The aim was to find the strain along [1-100] under uniaxial stress at which the density of ZrCo6Si3Ge3 (P-6m2) reached 7.784 g/cm³, within 0.006 g/cm³. This was determined by calculations with r2SCAN in VASP 6.6.1. Runs were possible only at the following settings: -0.8, 0, +0.8 and +1.6 %.

Starting at +0.8 %, the calculation gave a value of 7.710 g/cm³.

The current value was too low, and because stretching a crystal usually lowers its density, the search turned to the side this implied. At 0 % the result was 7.747 g/cm³.

From a linear estimate based on the last two runs, the target was expected at about -0.80 %. The next run, at -0.8 %, gave 7.784 g/cm³.

This met the target of 7.784 g/cm³ within the tolerance, and no further runs were made.

All runs from the preceding account are collected in the table below, in chronological order.

| strain (%) | density (g/cm³) |
|---|---|
| 0.8 | 7.710 |
| 0 | 7.747 |
| -0.8 | 7.784 |